We sought the biaxial strain in the (001) plane at which the density of InAgAsCl (I2_12_12_1) reaches 4.65 g/cm³, within 0.01 g/cm³, using PET-OMat-S calculations in UPET. Runs are available at -2, -1, 0, +1 and +2 % and at no other settings.

Starting at 0 %, we obtain 4.59 g/cm³. Given that stretching a crystal usually lowers its density, and that the value found so far is too low, the search continues at −1 %. The result there is 4.65 g/cm³. As this falls within the tolerance, the search stops, having taken two runs in total.